At what pressure does Ta (bcc) have a density of 17.151 g/cm³, within 0.020 g/cm³? This is determined by calculation, using PBEsol in SIESTA. The settings that can be calculated are 0, 1.5, 3 and 4.5 GPa. Values in between cannot be run.

A first calculation at 0 GPa yields 16.978 g/cm³. The value so far is too low. Since pressure raises the density, the next setting is 3 GPa, on the side this indicates. It gives 17.221 g/cm³. A straight line through the last two runs reaches the target at about 2.1 GPa. The nearest available setting is 1.5 GPa, which gives 17.102 g/cm³. The target of 17.151 g/cm³ falls between the results for the neighbouring settings 1.5 GPa and 3 GPa. Neither is within tolerance, so the search closes with no setting found. The best available is 1.5 GPa at 17.102 g/cm³, and a straight-line estimate puts the target near 2.1 GPa.